The aim is to find the strain along [100] under uniaxial stress at which Ba2SrHf4PbO12 (I4/mmm) has a mean nearest-neighbour distance of 2.242 Å, within 0.001 Å. Each run is a PET-OMat-S calculation in UPET. A run can be set up at -2.4, -1.6, -0.8 and 0 %, but not at any other setting.

A first run at 0 % gives 2.252 Å.

So far the result is too high. It is known that stretching a crystal usually moves its atoms apart. This points to −1.6 % as the next setting, which gives 2.243 Å.

This result is close enough to the target, so no further run is needed.